Among 15 crystals of space group Cm that contain nitrogen, a crystal with a density of 11.8 g/cm³ (tolerance 0.4 g/cm³) is sought. Each candidate is calculated separately with MACE-MPA-0 in MACE 0.3.16.

Each candidate is listed with its mean atomic mass, which does not need to be calculated.

```
candidate   mean atomic mass (u)
AlGaB2N4                   21.79
ScAl4InN6                  29.31
AlGa5P4N2                  43.96
Al2GaIn3N6                 46.02
Al4AsN3                    28.11
TiCrCN                     31.47
Ta4Nb2N3                  105.74
GaIn2N3                    56.90
Ta2NbN3                    82.80
Sc3AlGaN5                  30.16
B2SbN3                     30.90
ZrHf5C3N3                  88.48
Hf2TaN3                    96.66
Ga5AsP2N2                  51.35
ZrHfN2O                    62.75
```

Among crystals of space group Cm that contain nitrogen, a higher mean atomic mass has mostly gone with a higher density in earlier results. The next candidate is chosen on this basis.

Run 1, Al2GaIn3N6: 5.7 g/cm³. To raise the result, ZrHf5C3N3 is chosen, whose mean atomic mass is higher (88.48 u). Its value is 12.0 g/cm³. This is the crystal that was looked for. No further candidates are examined.